**Screening antimony-doped crystals for a given change in volume per atom**

Using VASP 6.6.1 with PBEsol, we calculate the change in volume per atom of 11 antimony-doped crystals one by one until one comes to 0.98 %, within 0.10 %.

The table lists the distance to the site's neighbours for each candidate, taken from earlier calculations.

```
candidate   crystal structure                      defect  mean distance to neighbours (Å)
TlBiTeSe                  R3m  Sb-doped, cell of 28 atoms                           3.1681
CoNi3Si2               Pmc2_1  Sb-doped, cell of 24 atoms                           2.5053
GaAs              zinc blende  Sb-doped, cell of 32 atoms                           2.5932
Si7Ge5N16                  P1  Sb-doped, cell of 28 atoms                           2.0637
Ti4AlGeC2               P-6m2  Sb-doped, cell of 32 atoms                           2.9241
ZrTi2Pb3O9               P4mm  Sb-doped, cell of 30 atoms                           2.1939
ZnCd4Te5                  R3m  Sb-doped, cell of 30 atoms                           2.6909
CdHg2Te2Se               P3m1  Sb-doped, cell of 24 atoms                           2.7237
Zn3HgTe2S2               P3m1  Sb-doped, cell of 48 atoms                           2.5719
ZnS               zinc blende  Sb-doped, cell of 32 atoms                           2.5263
Ni4Si3Ge                   R3  Sb-doped, cell of 32 atoms                           2.5602
```

Candidates are chosen using a trend seen in earlier results for antimony-doped crystals. Those with a larger distance to the site's neighbours mostly show a smaller change in volume per atom.

First, Sb-doped ZnS: the result is 2.44 %. Too high. The next choice is Sb-doped CdHg2Te2Se, whose distance to the site's neighbours of 2.7237 Å is larger, and its result is 1.01 %. That meets the target of 0.98 % within the tolerance. The search ends here, after two runs.